Target: a c-axis Drude plasma energy of 4.65 eV for TiAl (P4/mmm), within 0.01 eV. The setting varied is pressure, and each run uses PBE in VASP. The available settings are limited to 0, 1.5, 3 and 6 GPa.

The first run, at 0 GPa, gives 4.44 eV. Too low at the first, end-of-range setting. That leaves settings on one side only. The next, 3 GPa, gives 4.53 eV. Drawing a straight line through the last two results gives about 7.0 GPa, so the next run is at 6 GPa, the nearest setting. It gives 4.64 eV. The result is close enough to the target, and no further runs are needed.